We determine the biaxial strain in the (001) plane for which the product of resistivity and mean free path of LaPd3 (Cu3Au type) equals 18.501 ×10⁻¹⁶ Ω m² within 0.060 ×10⁻¹⁶ Ω m², and we do so by running PBEsol calculations in Quantum ESPRESSO. Only the settings -3.6, -2.4, -1.2 and 0 % are open to us for calculations.

The search starts at 0 %, where the result is 18.734 ×10⁻¹⁶ Ω m². I start at one end of the range, and the result is too high. This leaves settings on one side only. With -1.2 %, the value becomes 18.673 ×10⁻¹⁶ Ω m². A straight line through the last two runs reaches the target at about -4.6 %. The nearest available setting is -3.6 %, which gives 17.568 ×10⁻¹⁶ Ω m². The runs at -3.6 % and -1.2 % fall on opposite sides of the target. We try -2.4 % in between and get 18.506 ×10⁻¹⁶ Ω m². The run at -2.4 % gives 18.506 ×10⁻¹⁶ Ω m² and so meets the target. In all, we make four runs. If we interpolate between the runs, we find that exactly 18.501 ×10⁻¹⁶ Ω m² lies at about -2.41 %.

To keep track of the steps, the table below sets out every run in the order in which it happens.

| strain (%) | resistivity × mean free path (×10⁻¹⁶ Ω m²) |
|---|---|
| 0 | 18.734 |
| -1.2 | 18.673 |
| -3.6 | 17.568 |
| -2.4 | 18.506 |